**Target mean nearest-neighbour distance of ZnCuSeS (P3m1): determination of the required biaxial strain in the (10-10) plane**

The biaxial strain in the (10-10) plane at which the mean nearest-neighbour distance of ZnCuSeS (P3m1) reaches 2.3240 Å within 0.0010 Å is sought. It is determined by SevenNet-l3i5 calculations with SevenNet. Runs are restricted to -2, -1, 0, +1 and +2 %, and no other settings can be used.

The first run, at 0 %, gives 2.3184 Å. It is known that stretching a crystal usually moves its atoms apart. With the current value too low, +1 % was therefore chosen next, and 2.3240 Å was obtained. Since the target is reached within the tolerance, the search is complete.